## Tuning the static permittivity of SrCl2 (fluorite) by biaxial strain in the (001) plane

This section searches for the biaxial strain in the (001) plane that brings the static permittivity of SrCl2 (fluorite) to 8.05, within 0.06. All runs use PBE in the unnamed plane-wave code. Only the settings -2, -1, 0, +1 and +2 % are open to us for calculations.

We begin with a run at 0 %, which gives 8.55. The value lies above the target. Since a single run does not tell us the direction, we try +2 % next and obtain 9.49. We fit a straight line to the last two runs and find the target at roughly -1.1 %. Running at -1 %, the nearest available setting, gives 8.19. Since the last step brings us closer without reaching the target, we go on to -2 %, which gives 7.89. Settings -2 % and -1 % sit next to each other, and their results enclose 8.05. Neither one is close enough, so the search ends without a match. The nearest result comes from -1 % (8.19). Interpolating linearly between them gives about -1.5 %.

The following table summarises each run of this search in the order it takes place.

```
strain (%)  static relative permittivity
0                                   8.55
2                                   9.49
-1                                  8.19
-2                                  7.89
```